# Target volume per atom of CaCd2As2 (P-3m1): scan over biaxial strain in the (0001) plane

We searched for the biaxial strain in the (0001) plane that brought the volume per atom of CaCd2As2 (P-3m1) to 24.1 Å³, within 0.1 Å³, using WC calculations in SIESTA 5.4.2. The available settings were -1.5, 0, +1.5 and +3 %, and no runs were made at other values.

A first run was made at 0 %. It gave 23.6 Å³. The value at that point was too low. Since stretching a crystal usually gives it more volume, the next run used +1.5 %, which gave 24.1 Å³. This was close enough to the target, and we stopped the search at that point.